## Exercise: screening crystals of space group P3m1 that contain arsenic by basal-plane thermal expansion coefficient at 300 K

Problem: among 11 crystals of space group P3m1 that contain arsenic, find one with a basal-plane thermal expansion coefficient at 300 K within 0.30 ×10⁻⁶/K of 1.79 ×10⁻⁶/K. Method: PET-OMAD-S, in UPET, calculating one candidate after another. For each candidate, the Debye temperature is available from earlier calculations, as listed here.

```json
[
  {"candidate": "GaAlAs2", "elastic Debye temperature (K)": 329.40},
  {"candidate": "Ga2BAs3", "elastic Debye temperature (K)": 361.65},
  {"candidate": "AlGa2As3", "elastic Debye temperature (K)": 325.56},
  {"candidate": "Al4Sb3As", "elastic Debye temperature (K)": 291.51},
  {"candidate": "In4SbAs3", "elastic Debye temperature (K)": 211.14},
  {"candidate": "Al4SbAs3", "elastic Debye temperature (K)": 325.60},
  {"candidate": "Al2GaAs2P", "elastic Debye temperature (K)": 373.14},
  {"candidate": "Al4AsP3", "elastic Debye temperature (K)": 456.37},
  {"candidate": "Ga2SbAs", "elastic Debye temperature (K)": 261.65},
  {"candidate": "In2SbAs", "elastic Debye temperature (K)": 198.44},
  {"candidate": "Al2SbAs", "elastic Debye temperature (K)": 303.20}
]
```

For crystals of space group P3m1 that contain arsenic, earlier results suggest that the basal-plane thermal expansion coefficient at 300 K tends to be smaller when the Debye temperature is higher. We let this guide the search.

For the first candidate, Al4Sb3As, we obtain a basal-plane thermal expansion coefficient at 300 K of 6.87 ×10⁻⁶/K. Since the value is too high, we look for a higher Debye temperature. Al2GaAs2P, at 373.14 K, gives 4.50 ×10⁻⁶/K. We are above the target, so we move to Al4AsP3, with a higher Debye temperature of 456.37 K. Its result is 1.97 ×10⁻⁶/K. This crystal meets the requirement, and we stop here after three runs.